Which of 10 films with (100) faces that contain antimony has a band gap of 1.019 eV, within 0.060 eV? To find out, the band gap is calculated with LDA in CP2K 2026.2, one candidate at a time.

The table shows the mean nearest-neighbour distance for every candidate, taken from earlier calculations.

```
candidate,crystal structure,film,mean nearest-neighbour distance (Å)
In5Bi3Sb2(100),–,"12 Å, Sb at the surface",2.97
In3SbAsP(100),Imm2,8.6 Å,2.60
In2SbN(100),–,"12 Å, N at the surface",2.44
In2SbP(100),–,"12 Å, P at the surface",2.80
BSbO4(100),I-4,4.8 Å,1.50
Ga2BSb2As(100),Imm2,4.0 Å,2.21
AlGa4Sb5(100),Imm2,4.3 Å,2.58
Al2InSbAs2(100),Imm2,4.2 Å,2.45
CoSbS(100),Pmn2_1,9.1 Å,2.22
InSb(100),–,"12 Å, Sb at the surface",3.00
```

Within films with (100) faces that contain antimony, earlier results link a larger mean nearest-neighbour distance to a smaller band gap in most cases. That link steers the choice.

1. We begin with InSb(100). Its band gap comes out as 0.000 eV.
2. Since the result is too low, the search turns to AlGa4Sb5(100), whose mean nearest-neighbour distance is smaller at 2.58 Å. Its result is 1.039 eV.

That matches the target of 1.019 eV within the tolerance, so the search ends with this crystal.